### Crystals of space group Amm2: selecting by formation energy

We search 12 crystals of space group Amm2 for a formation energy of -0.8916 eV/atom, within 0.1000 eV/atom. The calculations use SevenNet-l3i5 in SevenNet 0.13.0. One candidate is done at a time. Below is the mean nearest-neighbour distance for each candidate, taken from earlier calculations.

| candidate | mean nearest-neighbour distance (Å) |
|---|---|
| Ti3CoPd2Ge3 | 2.4855 |
| Sr2Zr2Se5S | 2.7968 |
| MgCd3O4 | 2.1122 |
| K3Ta2NbB2O12 | 1.8591 |
| Sr2ZrTiO6 | 2.0790 |
| Co3Cu3Sn2 | 2.5723 |
| Ga4Bi3As | 2.6438 |
| Zr2HfRuN2 | 2.1611 |
| Ni2Pt4Ge3 | 2.4492 |
| ZrTiPb2O6 | 2.0414 |
| Y2Mn2AlSb | 2.7661 |
| Ba2Ti4SnPbO12 | 2.0121 |

In crystals of space group Amm2, the formation energy is mostly higher where the mean nearest-neighbour distance is larger. Earlier results show this, and we use it to choose. MgCd3O4 is calculated first. It gives -1.3784 eV/atom. The last result is too low. So a crystal with a larger mean nearest-neighbour distance is next: Zr2HfRuN2, with 2.1611 Å. It gives -0.8994 eV/atom. This crystal matches the target -0.8916 eV/atom. The search stops after two runs.